# Screening of crystals that contain indium by band gap

A band gap of 0.67 eV, within 0.01 eV, is the target of this search among 10 crystals that contain indium. For each candidate, the band gap is obtained from a separate LDA calculation in GPAW 26.7.0 with local orbitals. Relaxed structures from r2SCAN+D3(BJ) served as input for the calculations reported here. The following table gives the known mean atomic mass of every candidate.

```
candidate   structure  mean atomic mass (u)
InSe            P-6m2                    97
GaIn3Se2S2         Pm                    80
In2SeS           Pnma                    85
GaIn3Se3S          Cm                    85
Ga3In5S8         P3m1                    65
Ga3InS4          P3m1                    57
InS               R3m                    73
Ga3InSe4         P3m1                    80
In2SeS          P-6m2                    85
In2SeS          P-3m1                    85
```

For crystals that contain indium, it is known from earlier results that a higher mean atomic mass is mostly accompanied by a smaller band gap. This trend is used to select the next candidate. A first calculation is made for Ga3InSe4, yielding 0.46 eV. This result is below the target, so a crystal with a lower mean atomic mass is taken next: InS, whose mean atomic mass is 73 u. It gives 0.59 eV. Drawing a straight line through the last two points, the target should sit near a mean atomic mass of 69 u. Ga3In5S8 is nearest among those left, with 65 u, and comes out at 0.68 eV. This is within the tolerance around the target of 0.67 eV, so this crystal is the one sought. The search is ended after three runs.